# Choosing the strain along [001] under uniaxial stress at which NiCuSe2S2 (P2/m) attains a required mean nearest-neighbour distance

For NiCuSe2S2 (P2/m), which strain along [001] under uniaxial stress gives a mean nearest-neighbour distance of 2.2928 Å, within 0.0006 Å? We answer this with calculations in VASP, using PBEsol. Runs are possible at 0, +0.5, +1 and +1.5 % and at no other settings.

The first run, at +1 %, gives 2.2912 Å.

The value so far is too low. Since stretching a crystal usually moves its atoms apart, the next setting to try is +1.5 %, which gives 2.2940 Å. The search ends without a setting that fits. Between +1 % and +1.5 %, which sit next to each other among the available settings, the results bracket 2.2928 Å but both miss the tolerance. The nearer one is +1.5 %, giving 2.2940 Å, and a straight-line estimate places the target at about +1.29 %.